The aim is to find, among 13 point defects in crystals that contain oxygen, a crystal with a change in volume per atom of 2.60 %, to within 0.50 %. Each candidate is calculated in turn with PBEsol in GPAW 26.7.0.

Earlier calculations give the distance to the site's neighbours of each candidate:

| candidate | crystal structure | defect | mean distance to neighbours (Å) |
|---|---|---|---|
| BaSnO2 | P4mm | 25% In | 2.241 |
| CaMoO4 | I4_1/a | 12.5% N | 1.823 |
| BaSrScTaO6 | F-43m | Pb-doped, cell of 40 atoms | 2.191 |
| Y2Ti2O7 | Fd-3m | S-doped, cell of 44 atoms | 2.499 |
| ZrTi3O8 | C222 | In-doped, cell of 36 atoms | 2.149 |
| Fe2TeO6 | P4_2/mnm | 8.33% P | 2.179 |
| In2O3 | R-3c | 25% Ce | 2.356 |
| Ta3NbO10 | Cm | 10% N | 1.931 |
| Ba2PbO4 | I4/mmm | 12.5% Cl | 2.685 |
| BPO4 | I-4 | As-doped, cell of 30 atoms | 1.707 |
| K2NbBiO6 | Fm-3m | W-doped, cell of 40 atoms | 1.959 |
| TiSi2O6 | C2 | V-doped, cell of 36 atoms | 1.780 |
| MgRh2O4 | spinel | Zn-doped, cell of 28 atoms | 2.001 |

Guide for the choice: in earlier results for point defects in crystals that contain oxygen, crystals with a larger distance to the site's neighbours have mostly had a larger change in volume per atom.

First, S-doped Y2Ti2O7: 5.59 %. That is too high, so I turn to a crystal with a smaller distance to the site's neighbours: In2O3 with 25% Ce, at 2.356 Å. It gives 7.29 %. In2O3 with 25% Ce moved the result further from the target, so the distance to the site's neighbours alone is not a reliable guide. Since the result was too high, we chose In-doped ZrTi3O8, with a smaller distance to the site's neighbours (2.149 Å). Its result was 2.56 %. It matches the target of 2.60 %, and I stop after three runs.